## Finding the pressure that gives Co4NiSi10 (Immm) a chosen lattice parameter c

This part searches for a value of the pressure that brings the lattice parameter c of Co4NiSi10 (Immm) to 18.7009 Å. Results within 0.0100 Å count as a match. The method is r2SCAN, and the program is VASP. We were limited to runs at 0, 2, 4 and 8 GPa.

The first calculation is at 0 GPa. The result is 18.8277 Å.

So far the result is too high. Since pressure usually shortens the lattice parameters, the next setting should be 4 GPa. The run with 4 GPa gives 18.7047 Å.

The result matches 18.7009 Å within the tolerance. So the search stops after two runs.